## Search over strain along [001] under uniaxial stress for a wanted density of ZnNiCu2 (P4/mmm)

Sought: the strain along [001] under uniaxial stress at which ZnNiCu2 (P4/mmm) has a density of 8.983 g/cm³, within 0.007 g/cm³. Calculations with r2SCAN in the unnamed code. Of all settings, only -3, -1.5, 0, +1.5 and +3 % can be used for runs.

First run at 0 % gives 9.061 g/cm³. It is known that stretching a crystal usually lowers its density. With the value too high, this favours +3 %, which gives 8.986 g/cm³. That matches 8.983 g/cm³ within tolerance, and the search stops here, after two runs.